Among 10 crystals that contain indium, I looked for one with a maximum zone-centre phonon frequency without LO shift of 595.8 cm⁻¹ within 20.0 cm⁻¹, calculating the maximum zone-centre phonon frequency without LO shift with PET-OMat-S in UPET 0.3.1 for one candidate at a time.

From earlier calculations, I compiled the bulk modulus of all candidates, as listed below.

```
candidate           bulk modulus (GPa)
InCu4Bi (F-43m)                   90.2
Y3Sc3InN7 (R3m)                  166.7
AlGa2In2As5 (R3m)                 54.8
ScInN2 (P4/nmm)                  177.3
InB4PN4 (R3m)                    205.0
AlInCo6N2 (P4/mmm)               189.4
In2CoAuSn6 (C2)                   51.4
InPdSn2 (P-3m1)                   53.5
ScTaInC (P-6m2)                  116.4
ScAlIn2N4 (Cm)                   136.7
```

The choice of candidates was guided by earlier results for crystals that contain indium, in which a higher bulk modulus was mostly accompanied by a higher maximum zone-centre phonon frequency without LO shift. My first calculation was for AlGa2In2As5, giving 347.7 cm⁻¹. The value falls short of the target. I therefore chose a candidate with a higher bulk modulus, namely InCu4Bi (90.2 GPa), and obtained 226.2 cm⁻¹. The result for InCu4Bi moved away from the target, contrary to the rule of thumb, so the bulk modulus is evidently not all that matters. I continued the search nonetheless. Since the result is below the target, the next candidate was Y3Sc3InN7, with a higher bulk modulus of 166.7 GPa. This gave 585.5 cm⁻¹. With this result inside the tolerance, I identified this crystal as the one sought.